A target band gap among crystals of four elements

Using PBE+D3 in GPAW, the band gap is calculated candidate by candidate until one of the 10 crystals of four elements comes within 0.1 eV of 1.4 eV. Before these calculations, the crystal structures had been relaxed with PBE.

Below, each candidate is shown with its mean atomic mass, which is available in advance.

| candidate | mean atomic mass (u) |
|---|---|
| AlIn3As2P2 (Pm) | 72.90 |
| MgZnCdO3 (Cmc2_1) | 41.68 |
| Zn3Ge3P4F4 (Imm2) | 43.85 |
| AlInSbAs (Pm) | 84.62 |
| CdHgTeSe (P3m1) | 129.89 |
| BaSnP2O8 (C2/m) | 37.16 |
| Al6SbAs4P (R3) | 51.19 |
| CdHgAsCl (P3m1) | 105.84 |
| Cs2LiLaCl6 (Fm-3m) | 62.44 |
| Rb2SnBr5Cl (I4mm) | 80.51 |

Guided by earlier results for crystals of four elements, the search assumes that a higher mean atomic mass mostly means a smaller band gap. The search begins with Cs2LiLaCl6, which gives 4.6 eV. The result exceeds the target. Moving to a higher mean atomic mass, the next candidate is CdHgTeSe (129.89 u), which gives 0.0 eV. Drawing a straight line through the last two points, the target lies near a mean atomic mass of 109.36 u. The closest candidate left is CdHgAsCl, at 105.84 u, with a result of 0.0 eV. The result falls short of the target. Moving to a lower mean atomic mass, the next candidate is Rb2SnBr5Cl (80.51 u), which gives 1.4 eV. With this result, the search has found its crystal.